Exercise: the strain along [100] under uniaxial stress that gives Sr3AlAs3 (Cmce) a chosen mean nearest-neighbour distance

Find the strain along [100] under uniaxial stress at which Sr3AlAs3 (Cmce) has a mean nearest-neighbour distance of 2.740 Å, within 0.003 Å. The runs use r2SCAN in VASP. The search is restricted to -4.5, -3, -1.5 and 0 %, since no other settings can be run.

Start at 0 %: the result is 2.772 Å. With the value too high and given that stretching a crystal usually moves its atoms apart, the search moves to −1.5 %. Result: 2.758 Å. A linear estimate gives about −3.4 %. The nearest setting that can be run is −3 %. It gives 2.740 Å. This matches 2.740 Å within the tolerance, which ends the search.

All runs described above appear in the table below, in the sequence in which they were carried out.

```
strain (%)	mean nearest-neighbour distance (Å)
0	2.772
-1.5	2.758
-3	2.740
```